# Finding a given defect formation energy among arsenic interstitials

The target is a defect formation energy of 4.477 eV, within 0.100 eV. The candidates are 11 arsenic interstitials. They are calculated one after the other with PBEsol in the unnamed plane-wave code.

For each candidate, the maximum shift of a host atom is known from earlier calculations. The table shows these values.

```
candidate       crystal structure                             defect  max. shift of a host atom (Å)
CaFe2As2                   I4/mmm  As interstitial, cell of 26 atoms                            0.6
CaMgZn4As4                   P2/m  As interstitial, cell of 31 atoms                            0.6
ScAs                    rock salt  As interstitial, cell of 33 atoms                            0.3
Ni2SbAs                     P-6m2  As interstitial, cell of 33 atoms                            2.1
AlIn6As7                    I-4m2  As interstitial, cell of 29 atoms                            1.0
GaInAs2                      P3m1  As interstitial, cell of 37 atoms                            1.4
EuIn2As2                 P6_3/mmc  As interstitial, cell of 31 atoms                            2.1
In7Sb2As5                    Immm  As interstitial, cell of 29 atoms                            2.3
Ti4As3                      I-43d  As interstitial, cell of 29 atoms                            0.8
AlGa10InAs2P10                 P1  As interstitial, cell of 25 atoms                            1.1
AlGa5As3P3                     Pm  As interstitial, cell of 25 atoms                            1.1
```

Among arsenic interstitials, those with a larger maximum shift of a host atom mostly have a lower defect formation energy. We use this trend to choose the next candidate.

We start with the As interstitial in EuIn2As2, which gives 1.575 eV. Too low. Next comes the As interstitial in CaFe2As2, whose maximum shift of a host atom is smaller at 0.6 Å. Its result is 4.458 eV. This is within the tolerance. The search is complete.